Calculations at the rev-vdW-DF2 level with Quantum ESPRESSO were used to find the biaxial strain in the (001) plane for which the volume per atom of CdGeS2 (I4/mcm) equals 27.054 Å³ to within 0.090 Å³. Only the settings 0, +1.2, +2.4 and +3.6 % could be sampled in the calculations.

At +1.2 %, a value of 26.456 Å³ was obtained.

The value obtained so far was too low. Since stretching a crystal usually gives it more volume, the search moved to +3.6 %, which gave 27.679 Å³.

From a straight line through the two most recent points, the target is expected at about +2.4 %. The run at +2.4 %, the nearest available setting, yielded 27.060 Å³.

Agreement within the tolerance was thereby reached after three runs, and the search was ended.